At which pressure does the lattice parameter c of MgZnO2 (P3m1) come to 10.3605 Å, within 0.0100 Å? We answered this with PBE calculations in Quantum ESPRESSO. Only 0, 2.5, 5, 7.5 and 10 GPa are available as settings for the runs.

At 0 GPa, the result is 10.5382 Å.

It is known that pressure usually shortens the lattice parameters. The result so far was too high, so the next setting was 2.5 GPa. This gave 10.4628 Å.

A straight line through the last two runs reaches the target at about 5.9 GPa. The nearest available setting is 5 GPa, which gives 10.3926 Å.

We went further in the same direction, to 7.5 GPa. This gives 10.3262 Å.

The search ended without a setting that meets the tolerance. The results for the neighbouring settings 5 GPa and 7.5 GPa bracket the target of 10.3605 Å, yet both miss it. 5 GPa comes closest, at 10.3926 Å. A linear fit between the two points crosses the target at about 6.2 GPa.